Here 15 crystals that contain potassium are searched for a band gap of 1.64 eV, within 0.20 eV, with one candidate at a time calculated by WC in GPAW 26.7.0. The crystal structures had been relaxed with PBE before these calculations. Each candidate's mean atomic mass is known beforehand and appears in the table below.

```
candidate                 mean atomic mass (u)
KLaTi2O6 (Amm2)                           37.0
K2BrCl (P4/mmm)                           48.4
KZrTiBiO6 (Cm)                            48.3
KCdF3 (cubic perovskite)                  41.7
KAuF4 (I4/mcm)                            52.0
KSbS2 (R-3m)                              56.2
K3GaP2 (C2/c)                             41.5
K2PdC2 (P-3m1)                            41.7
KNbO3 (Amm2)                              36.0
RbKGeF6 (P3m1)                            34.6
KBiO2 (P6_3/mmc)                          70.0
K2TaNbO6 (P4mm)                           44.8
KLaRu2Se6 (P4/mmm)                        85.4
KLiHfN2 (P-4m2)                           50.5
K2AlAuI6 (P4/mmm)                        106.4
```

Since earlier results for crystals that contain potassium show a higher mean atomic mass mostly going with a smaller band gap, the candidates are chosen accordingly.

Calculated first, RbKGeF6 gives 5.82 eV. Too high a result calls for a higher mean atomic mass, and KLaRu2Se6, with 85.4 u, gives 0.00 eV. By a linear estimate from the last two results, the target corresponds to a mean atomic mass of about 71.1 u. The closest remaining candidate, KBiO2 at 70.0 u, gives 0.00 eV. Too low a result calls for a lower mean atomic mass, and KLiHfN2, with 50.5 u, gives 1.73 eV. The crystal thus meets the target within the tolerance, and the search ended.